The target was a density of 5.009 g/cm³, within 0.100 g/cm³, and the candidates were 10 crystals that contain antimony. I calculated them one at a time with PET-OMAD-S in UPET.

I already had the mean atomic mass for all candidates:

```
candidate          mean atomic mass (u)
TaNbSb2 (P1)                     129.34
YSc3Sb4 (Pm-3m)                   88.85
In6Sb2As3P (Cm)                   99.02
AlIn3Sb2As2 (Pm)                  95.60
GaBSbP3 (P3m1)                    49.20
Al3Sb2P (Cm)                      59.24
AlIn4SbAs2P2 (C2)                 81.98
Li2MgSb (P4/mmm)                  39.99
Ga4SbAs3 (P3m1)                   78.18
AlGa3SbAsP2 (R3m)                 61.85
```

In earlier results for crystals that contain antimony, the density was mostly higher when the mean atomic mass was higher, which I used to pick the next candidate. My first pick was YSc3Sb4, with a result of 5.756 g/cm³. Too high, so I moved to a lower mean atomic mass and tried AlIn4SbAs2P2, whose mean atomic mass is 81.98 u. The result was 5.061 g/cm³. That was within the tolerance of the target, so this crystal was the one I was looking for.